### Which of the crystals with the rock-salt structure meets the band gap requirement

We search 8 crystals with the rock-salt structure for a band gap of 6.195 eV within 0.200 eV, running G0W0@r2SCAN in VASP 6.6.1 on one candidate after another. We relax all structures with r2SCAN before these calculations.

The table below lists the known mean atomic mass of each candidate.

| candidate | mean atomic mass (u) |
|---|---|
| YN | 51.5 |
| GaN | 41.9 |
| AlN | 20.5 |
| MgTe | 76.0 |
| MgSe | 51.6 |
| MgO | 20.2 |
| SrO | 51.8 |
| LaN | 76.5 |

For crystals with the rock-salt structure, earlier results link a higher mean atomic mass to a smaller band gap in most cases, and the search follows this trend.

Starting with GaN, we obtain 1.713 eV. The value undershoots, so we select MgO, whose mean atomic mass of 20.2 u is lower. This gives 7.636 eV. A straight line through the last two results puts the target at a mean atomic mass of about 25.5 u. The closest remaining candidate is AlN, at 20.5 u, and it gives 6.703 eV. After three runs, the search stops with no hit. The rule that guides it points to a mean atomic mass from 20.5 u to 41.9 u, and the remaining candidates all lie outside that window. AlN comes closest, with 6.703 eV.